The task was to set the strain along [001] under uniaxial stress so that In2Cu (antifluorite) had a density of 7.969 g/cm³, within 0.005 g/cm³. Calculations with PBEsol in VASP answered it. We could run the calculations at -0.8, 0, +0.8 and +1.6 % and at no other settings.

We started at 0 %. The result was 7.934 g/cm³. The current value was too low. The next step followed from the fact that stretching a crystal usually lowers its density. We chose -0.8 %. It gave 7.968 g/cm³. That fell within the tolerance. No further run was needed.